We determine the strain along [010] under uniaxial stress at which Si5GeN8 (Pm) has a minimum direct gap of 4.10 eV. The tolerance is 0.02 eV. Calculations use PBE as implemented in GPAW. Calculations are available only at -1.5, 0, +1.5 and +3 %.

The initial setting is 0 %. It yields 4.06 eV.

This value is too low. One run does not show the direction, so we try -1.5 %. It gives 4.11 eV. This agrees with the target within the tolerance, and the search ends.